Setting the lattice thermal conductivity at 300 K of InP (zinc blende) through the choice of share of P replaced by As

The aim is the share of P replaced by As that brings the lattice thermal conductivity at 300 K of InP (zinc blende) to 20.94 W/(m K), within 1.00 W/(m K). Calculations with PET-OMAD-S in UPET 0.3.1 answer this. The accessible settings are limited to 0, 25, 50, 75 and 100 %.

A first run at 75 % gives 24.14 W/(m K). This is too high, and one run does not show which way to go, so a second run is made at 25 %. It gives 39.87 W/(m K). The step was in the wrong direction. A run at 100 %, on the opposite side, gives 21.43 W/(m K). This meets the target within tolerance, which ends the search.